At which biaxial strain in its plane does the maximum zone-centre phonon frequency without LO shift of CaH2O2 (single layer) come to 3817 cm⁻¹, within 1 cm⁻¹? We answered this with PET-OMat-S calculations in UPET 0.3.1. Only -3, -1.5, 0, +1.5 and +3 % are available as settings for the runs.

Starting at 0 %, we obtain 3805 cm⁻¹. Too low. The next run, at +3 %, shows which way to go: it gives 3794 cm⁻¹. A straight line through the last two runs reaches the target at about -3.3 %. The nearest available setting is -3 %, which gives 3817 cm⁻¹. This meets the target within the tolerance. The search required three runs.